Aim: find the biaxial strain in the (0001) plane at which SiO2 (P3_221) has a volume per atom of 13.25 Å³, within 0.05 Å³. The runs use PBEsol in VASP. The set-up allows -1, 0, +1 and +2 % only, so any answer has to come from one of these.

The first run, at 0 %, gives 12.90 Å³.

Current result too low. Physically, stretching a crystal usually gives it more volume. That points towards +2 %, which returns 13.39 Å³.

The last two runs, joined by a straight line, point to roughly +1.4 %. Running at +1 %, the nearest available, gives 13.14 Å³.

No setting hits the target. +1 % and +2 % are neighbours and 13.25 Å³ lies between their results, but neither is within the tolerance. Closest is +1 % at 13.14 Å³. A straight line between the two reaches 13.25 Å³ at about +1.4 %.